Finding the thickness of a film with (10-10) faces that gives ZnS (wurtzite) the wanted minimum direct gap

This entry tracks the search for the thickness of a film with (10-10) faces that brings the minimum direct gap of ZnS (wurtzite) to 3.981 eV, within 0.010 eV, using GLLB-SC calculations in GPAW 26.7.0. The structures used here come from an earlier relaxation with PBEsol. Keep in mind that results exist only at 6.6, 9.8, 13.1 and 16.4 Å.

We start at 6.6 Å, which gives 4.191 eV.

An extreme setting was tried first. The value there is too high. Only one direction is left open. Setting 9.8 Å is run next. It yields 4.067 eV.

Still short of the target, though moving the right way. Going on to 16.4 Å gives 3.941 eV.

The target lies between the results at 9.8 Å and 16.4 Å, so the next run is at 13.1 Å, in between. It gives 3.986 eV.

This lands within the tolerance around the target of 3.981 eV, so no further runs are needed.